This section searches 10 crystals that contain aluminium for one with a formation energy of -0.802 eV/atom to within 0.040 eV/atom, calculating the formation energy of each candidate in turn with PBEsol in Quantum ESPRESSO 7.5. The mean nearest-neighbour distance of each candidate, known from earlier calculations, is listed below.

```
candidate           mean nearest-neighbour distance (Å)
Ba6AlGaO10 (I-42m)                               2.1992
Al3Ga2InN6 (P3m1)                                1.9252
AlInS2 (C2/c)                                    2.4308
Al2Cu (I4/mcm)                                   2.5081
LaAl2Pb2 (P-3m1)                                 2.9246
NbAlCo2 (Heusler)                                2.5498
Sc2Al2InN5 (C2/c)                                2.0982
TaAl2Ni (I-4m2)                                  2.6681
Sc4AlRu3 (Im-3m)                                 2.7771
Al4PN3 (R3m)                                     1.9465
```

Among crystals that contain aluminium, a larger mean nearest-neighbour distance mostly goes with a higher formation energy, according to earlier results. The choice of the next candidate follows this trend.

The search begins with NbAlCo2, for which the calculated formation energy is -0.406 eV/atom. This is too high, so a crystal with a smaller mean nearest-neighbour distance is next: AlInS2, with a mean nearest-neighbour distance of 2.4308 Å. It gives -0.803 eV/atom. With a deviation from -0.802 eV/atom inside the tolerance, this crystal is the one sought.